We want the transverse strain of Al2Cu (I4/mmm) to be -0.26 %, within 0.05 %. The question is which strain along [100] under uniaxial stress gives this. Calculations with PBE in CP2K answer it. A calculation is possible at -2, -1, +1 and +2 %, but at no other setting.

Start with -2 %. The calculation returns 0.55 %.

We have a value that is too high. It is known that a crystal that is stretched in one direction usually shrinks across it. This points to +1 % as the next setting. That run gives -0.28 %. This meets the target of -0.26 % within the tolerance. The search took two runs.